The study seeks the strain along [001] under uniaxial stress at which Al4CO4 (Cmc2_1) has a band gap of 3.835 eV, within 0.004 eV. We run LDA in CP2K to find it. A relaxation with r2SCAN precedes these calculations and fixes the structures. Runs are available at 0, +0.5, +1 and +1.5 % and at no other setting.

The search begins at 0 %, which gives 3.918 eV. With the first run at an end setting already too high, the search continues in the one direction left open. It tries +0.5 % and obtains 3.892 eV. A straight line through the two latest points meets the target near +1.60 %. At +1.5 %, the closest available setting, we obtain 3.834 eV. This is within the tolerance, so the search ends.

The next table gives each run from the description above in its original order.

| strain (%) | band gap (eV) |
|---|---|
| 0 | 3.918 |
| 0.5 | 3.892 |
| 1.5 | 3.834 |